**Choosing from crystals that contain gallium by effective hole mass**

The target is an effective hole mass of 0.53 mₑ, within 0.05 mₑ, among 9 crystals that contain gallium. Each candidate's effective hole mass is calculated in turn with PBEsol in VASP. For each candidate, the band gap is known from previous calculations:

```
candidate,band gap (eV)
Ga5As2P3 (Cm),1.20
ScZnGaO4 (Imma),2.64
Al5GaAs6 (Cm),1.32
Na2Ga2Te3Se (Fmm2),0.36
MgAl2Ga2CdO8 (Imm2),2.79
AlGa5In2P8 (P3m1),0.67
AlGaCu2Se4 (P222_1),0.50
AlGa2N3 (R3),2.57
Al2Ga2SbAs2P (Ama2),0.66
```

Among crystals that contain gallium, a larger band gap has mostly gone with a larger effective hole mass in earlier results. That guided the choice here.

The search begins with AlGaCu2Se4, whose effective hole mass is 0.20 mₑ.

Too low. I moved to a larger band gap with AlGa5In2P8 (0.67 eV), which gives 0.32 mₑ.

The last two results give a linear estimate of about 0.97 eV for the band gap. Among the remaining candidates, Ga5As2P3 is nearest at 1.20 eV. It gives 0.16 mₑ.

Contrary to expectation from band gap, the result for Ga5As2P3 lies further from the target. The search continues with another candidate. Since the value is too low, the next choice is AlGa2N3, whose band gap is larger at 2.57 eV. The result is 0.52 mₑ.

That meets the target of 0.53 mₑ, and the search stops after four runs.